# Selecting one of the crystals of space group Pn-3m by its effective electron mass

Which of 10 crystals of space group Pn-3m has an effective electron mass of 0.37 mₑ, within 0.01 mₑ? The effective electron mass is calculated for one candidate at a time, with PBEsol in VASP.

The table lists the candidates with their minimum direct gap. The values come from earlier calculations.

| candidate | minimum direct gap (eV) |
|---|---|
| Na2O | 0.637 |
| Li2O | 3.163 |
| Rb3LiO2 | 1.065 |
| Na3LiO2 | 2.384 |
| Au2S | 1.940 |
| Ag2Se | 1.422 |
| Mg3As2 | 0.715 |
| Au2Se | 1.750 |
| Mg3Sb2 | 0.430 |
| Cu2Se | 1.647 |

In crystals of space group Pn-3m, the minimum direct gap and the effective electron mass mostly rise together, as earlier results show. Those with a larger minimum direct gap thus tend to have a larger effective electron mass. This guided the search.

The first calculation, for Au2S, gives 0.19 mₑ. This lies below the target. A larger minimum direct gap is needed. Li2O has 3.163 eV and gives 0.53 mₑ. The last two results define a straight line. It reaches the target near a minimum direct gap of 2.587 eV. Na3LiO2, with 2.384 eV, is closest. It yields 0.37 mₑ. This crystal is therefore the one sought.